The maximum zone-centre phonon frequency without LO shift of crystals of space group R-3c: finding a match to a target

Among 15 crystals of space group R-3c, one with a maximum zone-centre phonon frequency without LO shift of 720.09 cm⁻¹, within 40.00 cm⁻¹, is sought. Candidates are calculated one at a time with PBEsol in Quantum ESPRESSO.

For each candidate, the volume per atom is known from earlier calculations:

| candidate | volume per atom (Å³) |
|---|---|
| MgSiO3 | 10.49 |
| LiNO3 | 9.44 |
| CrBO3 | 8.52 |
| LiBiO3 | 12.02 |
| ZnCO3 | 9.33 |
| LaAlO3 | 10.83 |
| Ca4PdSe6 | 23.70 |
| InF3 | 15.23 |
| Al2S3 | 17.09 |
| Sc2O3 | 11.50 |
| Al2Se3 | 20.36 |
| La2O3 | 17.19 |
| LaAlSe3 | 23.28 |
| Ga2O3 | 9.69 |
| Al2O3 | 8.59 |

In earlier results for crystals of space group R-3c, volume per atom and maximum zone-centre phonon frequency without LO shift mostly move in opposite directions, a larger volume per atom coming with lower values of maximum zone-centre phonon frequency without LO shift. The next candidate is chosen accordingly. The search starts with Al2Se3: 360.21 cm⁻¹. The value is too low, so InF3 is tried next for its smaller volume per atom of 15.23 Å³. It gives 585.20 cm⁻¹. Through the last two results, a straight line meets the target near a volume per atom of 12.15 Å³. LiBiO3, with 12.02 Å³, is closest of those left and gives 616.88 cm⁻¹. That is too low, so a crystal with a smaller volume per atom comes next: MgSiO3, with 10.49 Å³. It gives 1049.55 cm⁻¹. Linear estimate from the last two results: a volume per atom of about 11.66 Å³. Next is Sc2O3, nearest at 11.50 Å³, giving 639.53 cm⁻¹. By a straight line through the last two points, the target lies at a volume per atom near 11.30 Å³. The closest candidate left, LaAlO3 at 10.83 Å³, yields 753.58 cm⁻¹. The search therefore ends here with the crystal sought.